This example asks at which share of Se replaced by Sb the lattice parameter c of TaSe2 (P6_3/mmc) equals 13.14 Å, to within 0.03 Å. We answer it by calculations in the unnamed code with rVV10. Calculations are available only at the following settings: 0, 2.78, 6.25 and 25 %.

The first run, at 0 %, gives 13.07 Å. Since the first run already sat at one end of the range of settings and its value was too low, the remaining candidates all lie on one side of it. Of these, 2.78 % comes next, and it gives 13.15 Å.

The search therefore ends after two runs, since the result is within the tolerance. By interpolation between the runs, we can estimate that exactly 13.14 Å is reached at about 2.43 %.